At which pressure does the Fermi velocity of PbSe (CsCl type) reach 5.0 ×10⁵ m/s, within 0.1 ×10⁵ m/s? Calculations with SCAN in VASP answer this. Calculations are available only at the following settings: 0, 2, 4 and 6 GPa.

Our starting point is 4 GPa, which gives 5.4 ×10⁵ m/s.

This is too high, and a single run does not show which way to go. So a second run is made at 2 GPa. It gives 5.0 ×10⁵ m/s.

This is within the tolerance of the target, so the search ends here.